The candidates are 12 crystals of space group Cmmm, and the target is a formation energy of -2.703 eV/atom, within 0.100 eV/atom. Calculations with r2SCAN in VASP treat them one at a time.

The following table collects the mean nearest-neighbour distance of each candidate from earlier calculations.

```
candidate   mean nearest-neighbour distance (Å)
Na3SbTe4                                 3.1030
TaNb3O8                                  1.9971
W3S7O2                                   2.1973
YAlIn2N4                                 2.2036
Zr2VWO8                                  1.9829
ZrGeO4                                   1.9412
Ca2Cl2O                                  2.5595
Ba3Co                                    3.0042
NbMo3                                    2.7224
Ti3CN2                                   2.1265
NbAl6Mo                                  2.6853
BaTi3Pb2O9                               2.1370
```

Within crystals of space group Cmmm, those with a larger mean nearest-neighbour distance have mostly shown a higher formation energy in earlier results, and the selection follows this rule.

The first candidate is Na3SbTe4, with a formation energy of -0.588 eV/atom.

The next candidate, Ca2Cl2O, has a smaller mean nearest-neighbour distance of 2.5595 Å, chosen because the last result was too high. Its result is -2.707 eV/atom.

This crystal meets the target of -2.703 eV/atom, so the search ends after two runs.